The task is to find the biaxial strain in the (010) plane at which MgPbO2 (Amm2) has a minimum direct gap of 1.249 eV, within 0.007 eV, using PBE in SIESTA 5.4.2. These calculations use structures previously relaxed with PBEsol. The choice is limited to -1.5, -1, -0.5 and 0 %, since runs are possible only there.

The search starts at -1 %, which gives 1.156 eV. Too low, but a single run gives no direction. A second run at 0 % gives 1.247 eV. This is within the tolerance, so the search ends after two runs.